**Finding the pressure that gives KTaO3 (cubic perovskite) the bulk modulus we want**

We want the pressure at which the bulk modulus of KTaO3 (cubic perovskite) reaches 221.67 GPa, within 1.00 GPa, and we find it with PBEsol calculations in VASP. The runs are limited to 0, 2, 4 and 6 GPa, and nothing in between.

We begin with 0 GPa, which gives 203.97 GPa. Starting at an end of the range, we get a value that is too low. That leaves one direction to search in. 2 GPa comes next and gives 212.83 GPa. We take a linear estimate through the last two runs: about 4.0 GPa. The nearest available setting, 4 GPa, gives 221.69 GPa. We now hit 221.67 GPa within the tolerance, which finishes the search after three runs.